At what biaxial strain in the (001) plane does the density of NbVN2 (Pmm2) reach 7.065 g/cm³, to within 0.010 g/cm³? In this example we answer that question with SevenNet-l3i5 calculations in SevenNet. We are limited to a fixed set of settings here, namely -0.8, 0, +0.8 and +1.6 %, so no other values can be chosen.

Our first calculation is at 0 %. The result is 7.132 g/cm³. At the moment the value is too high. It helps to recall that stretching a crystal usually lowers its density. Following this, we choose +0.8 %, and the result is 7.062 g/cm³. The result is close enough to the target value of 7.065 g/cm³, so no further runs are needed. If we interpolate between runs, the value would be exactly 7.065 g/cm³ at roughly +0.766 %.